**Selection from crystals of space group P4/mmm by elastic constant C33**

This search looked among 12 crystals of space group P4/mmm for one with an elastic constant C33 of 143.0 GPa, within 10.0 GPa, calculating one candidate after another with MACE-MPA-0 in MACE.

The candidates, with their mean nearest-neighbour distance from earlier calculations, were as follows.

```
candidate  mean nearest-neighbour distance (Å)
ZrRu2Mo                                  2.744
AlRuBi2O6                                2.073
LuScAl2O6                                1.971
K2TaVO6                                  2.106
BaSrNb2O6                                2.217
Zn2AlNi3                                 2.498
La2MgGeO6                                2.057
InCu6Sn                                  2.731
SrTi2GeO6                                2.118
YScAl2O6                                 1.980
Ba2GeSnO6                                2.159
CoMoSi2                                  2.473
```

Previous results for crystals of space group P4/mmm indicated that the elastic constant C33 mostly fell as the mean nearest-neighbour distance rose, those with a larger mean nearest-neighbour distance having a lower elastic constant C33. The search followed this. First, YScAl2O6 was calculated: 382.2 GPa. This was too high, so a crystal with a larger mean nearest-neighbour distance came next: InCu6Sn, whose mean nearest-neighbour distance was 2.731 Å. It gave 147.1 GPa. The crystal sought had been found, after two runs.